Finding a crystal with the required maximum zone-centre phonon frequency without LO shift among crystals of space group P2/m

Find which of 13 crystals of space group P2/m has a maximum zone-centre phonon frequency without LO shift within 20.0 cm⁻¹ of 634.6 cm⁻¹. Each candidate is calculated in turn, using PET-OMAD-S in UPET. From earlier calculations, the volumes per atom of the candidates are as follows.

| candidate | volume per atom (Å³) |
|---|---|
| TaW3Si8 | 13.61 |
| Ag3PtSn4 | 21.82 |
| Y6ScGaN8 | 13.31 |
| Cu5Pt | 12.08 |
| Sc2AlInN4 | 10.84 |
| Sc2AlGaN4 | 10.01 |
| Al3Cu2Ag | 14.16 |
| TaMo5 | 15.67 |
| Hf3CN2 | 11.65 |
| WMo3N4 | 9.83 |
| ZrPd2PtGe2 | 16.03 |
| AgMo3 | 15.57 |
| TiMo7 | 15.30 |

Earlier results suggest that, for crystals of space group P2/m, a larger volume per atom usually comes with a lower maximum zone-centre phonon frequency without LO shift, so we choose accordingly.

First, Cu5Pt: 259.6 cm⁻¹. The value is too low. Moving to a smaller volume per atom, Sc2AlGaN4 (10.01 Å³) gives 660.0 cm⁻¹. The value is too high. Moving to a larger volume per atom, Sc2AlInN4 (10.84 Å³) gives 671.3 cm⁻¹. For Sc2AlInN4 the value moved the wrong way, so the volume per atom is clearly not the only factor. The search carries on. Since the value exceeds the target, we choose a larger volume per atom: Hf3CN2 (11.65 Å³), which gives 641.4 cm⁻¹. This crystal therefore meets the requirement, which ends the search.